Task: find the biaxial strain in its plane at which the electron affinity of Sn2TeSe (single layer) reaches 3.633 eV, within 0.006 eV. Calculations use PBEsol in VASP. Runs can only be made at the following settings: -1, 0, +1 and +2 %.

The initial calculation is made at 0 % and returns 3.529 eV. The result lies below the target. A second run at +2 % is made to find the direction and yields 3.632 eV. This agrees with the target within tolerance, which ends the search.